We have 15 crystals of four elements and want one with an effective electron mass of 1.809 mₑ, give or take 0.060 mₑ. The effective electron mass is calculated with PBEsol, using VASP 6.6.1, for one crystal at a time.

The table below lists the band gap of each candidate, taken from earlier calculations.

| candidate | band gap (eV) |
|---|---|
| Li4Mg4BiAs3 (P-43m) | 0.6 |
| NaH3SeO5 (Cc) | 3.7 |
| Ca2TiPbO6 (P4/mmm) | 0.4 |
| AlCd2AgSe4 (I-42m) | 0.7 |
| Sr4ZrTi3O12 (Pmmm) | 2.0 |
| LaCo3B4O12 (R32) | 0.7 |
| La2AlBO6 (P4/mmm) | 2.9 |
| Cs4PdPtC4 (P-3m1) | 1.4 |
| Ba2SrSeO6 (R-3) | 2.7 |
| LaSc4InN6 (C2/m) | 0.8 |
| Ag4SeSO8 (F222) | 0.5 |
| MgBe2B2O6 (Pnnm) | 6.0 |
| Cs2LiInCl6 (P4/mmm) | 1.0 |
| BaSrLi2H6 (P4/mmm) | 1.7 |
| Li4Al3GaC4 (P-43m) | 1.0 |

We can use what is known about crystals of four elements. In earlier results, those with a larger band gap mostly had a larger effective electron mass, and we choose the next candidate accordingly.

1. The search starts at LaCo3B4O12, and the effective electron mass we obtain is 1.721 mₑ.
2. The result is below the target, so the next candidate should have a larger band gap. We take Cs2LiInCl6, whose band gap is 1.0 eV, and get 0.604 mₑ.
3. With Cs2LiInCl6, the result moved away from the target although the band gap pointed the other way. We take this into account and go on. We fell short, so next comes NaH3SeO5, whose band gap of 3.7 eV is larger. Its result is 0.670 mₑ.
4. Since we are below the target, we move to a larger band gap. The candidate is MgBe2B2O6 (6.0 eV), and it gives 1.809 mₑ.

This result agrees with 1.809 mₑ within the tolerance, and the search ends with this crystal after four runs.